**Finding the strain along [001] under uniaxial stress that gives Ge3SnSe3S (Pm) the wanted band gap**

At which strain along [001] under uniaxial stress does the band gap of Ge3SnSe3S (Pm) reach 0.65 eV, within 0.01 eV? We answered this with calculations using rev-vdW-DF2 in Quantum ESPRESSO. Calculations are available only at -1.5, 0, +1.5 and +3 %, so the answer is limited to these settings.

A first calculation at 0 % yields 0.62 eV. This is too low, and since one run does not show which way to go, we made a second run at +3 %, which gives 0.46 eV.

Moving the wrong way, the result called for a run on the other side, at -1.5 %, which yields 0.65 eV. That is close enough to the target, 0.65 eV, and the search stops here after three runs.